For BeSe (zinc blende), runs with PBEsol in Quantum ESPRESSO were used to locate the pressure that gives a Young's modulus of 157.6 GPa ± 1.0 GPa. Results exist for the settings 0, 4, 8 and 12 GPa only. Intermediate settings were not computed.

The first run, at 8 GPa, gives 150.5 GPa. The value is too low, and a single point does not indicate the direction of change. A second run at 4 GPa gives 142.1 GPa.

A linear estimate from the last two results places the target near 11.4 GPa. The closest setting, 12 GPa, gives 157.4 GPa. The result is close enough to 157.6 GPa, so no further runs are needed. The search took three runs.

The runs described above are listed in the table below in the order in which they were carried out.

| pressure (GPa) | Young's modulus (GPa) |
|---|---|
| 8 | 150.5 |
| 4 | 142.1 |
| 12 | 157.4 |